### Finding a crystal with a wanted maximum zone-centre phonon frequency without LO shift among crystals that contain selenium

In this example, the question is which of 9 crystals that contain selenium has a maximum zone-centre phonon frequency without LO shift of 168 cm⁻¹, within 8 cm⁻¹. We calculate the maximum zone-centre phonon frequency without LO shift for one candidate at a time, using PET-MAD-S 1.6 in UPET.

The following table shows the mean atomic mass of each candidate, known in advance.

```
candidate           mean atomic mass (u)
In4Te2SeS (I-4m2)                  103.2
Na3VSe4 (I-43m)                     54.5
Cd6TeSeS4 (P3m1)                    84.1
Mg2Zn3SeS4 (R3m)                    45.2
Mg2Cd4Se3S3 (P3m1)                  69.3
Sn2Pb3Te4Se (Cm)                   144.8
VMoSe5 (I4mm)                       77.4
Ge3SeS2 (I4/mmm)                    60.2
ZrMoSe5 (I4mm)                      83.1
```

Earlier results for crystals that contain selenium show that those with a higher mean atomic mass mostly have a lower maximum zone-centre phonon frequency without LO shift. We can use this to guide the choice.

The first candidate is VMoSe5, and its maximum zone-centre phonon frequency without LO shift comes out as 287 cm⁻¹. Because the result is too high, we choose In4Te2SeS, whose mean atomic mass of 103.2 u is higher. Its result is 168 cm⁻¹. This crystal matches the target, which ends the search after two runs.